The question addressed here was at which share of N replaced by O the lattice parameter a of AlN (wurtzite) would equal 3.1227 Å to within 0.0010 Å. It was answered with PET-OMat-S calculations in UPET. The grid of settings comprised 0, 2.78, 4.17 and 6.25 % only.

The initial setting was 0 %, giving 3.1303 Å. Since the result from the extreme setting used first was too high, all remaining candidates lay on one side of it. The run with 2.78 % followed and yielded 3.1233 Å. With this result inside the tolerance, the search ended.